Locating a crystal with a set band gap among crystals of three elements

Which of 10 crystals of three elements has a band gap of 3.639 eV, within 0.100 eV? The band gap is calculated with HSE06 in VASP, one candidate at a time.

Values of the formation energy, taken from earlier calculations, are listed for all candidates.

| candidate | structure | formation energy (eV/atom) |
|---|---|---|
| Ta3WC4 | Pm-3m | −0.46 |
| CuAsN2 | I-42d | 0.38 |
| SiPb6O8 | F-43m | −1.49 |
| Al2TeS2 | I4_1md | −1.00 |
| MgCuSb | half-Heusler | −0.37 |
| TiGeO3 | cubic perovskite | −2.04 |
| MgSc2O4 | R3m | −3.40 |
| CdGeN2 | Pna2_1 | −0.04 |
| VInO4 | P2/c | −2.07 |
| Nb6AlSn | Pm-3 | −0.26 |

For crystals of three elements, earlier results link a higher formation energy to a smaller band gap in most cases. The choice follows this rule.

The search starts with CdGeN2, which gives 2.348 eV.

The value falls short of the target, so the next candidate has a lower formation energy. Al2TeS2, at −1.00 eV/atom, gives 3.571 eV.

This is within the tolerance, and the search stops at this crystal after two runs.